Calculations with PET-MAD-S 1.6 in UPET were used to determine at which biaxial strain in the (001) plane the volume per atom of Li2InPb (Heusler) came to 21.323 Å³, within 0.030 Å³. The calculations were restricted to the settings 0, +1, +2 and +3 %, and no other values were accessible.

A first run was made at 0 % and gave 20.787 Å³. At this stage the result was too low. It is known that stretching a crystal usually gives it more volume, so the search moved to +2 %. There the value was 21.112 Å³. Drawing a straight line through the last two results placed the target near +3.3 %. The closest setting available was +3 %, and it gave 21.311 Å³. Since this fell within the tolerance, the search stopped after three runs.